Here is the question. At which share of Ag replaced by Au does the density of Na2Ag2TeSe (P4mm) reach 6.2 g/cm³, within 0.1 g/cm³? We answer it with PBEsol calculations in VASP. The catch is that runs exist for 0, 25, 50, 75 and 100 % and for nothing in between.

The first run is at 75 %. It gives 7.3 g/cm³. That is too high. One run does not tell us which way to go, so we try 25 %. It gives 6.2 g/cm³. That is close enough to the target. The search took two runs.